The goal is a band gap of 2.025 eV for Ba2TiSnO6 (P4mm), within 0.020 eV, by adjusting the biaxial strain in the (001) plane. The runs below were done with PBE in CP2K. Of all the settings one might want, only -2, -1, 0, +1 and +2 % can actually be computed.

Starting at 0 %, the calculation gives 2.132 eV. Too high so far. To see which way the value moves, a second run at +2 % is needed, and it gives 1.922 eV. The linear estimate from the last two runs is about +1.0 %. The nearest setting I can use is +1 %, and it gives 2.026 eV. That is within tolerance of the target, so the search stops here.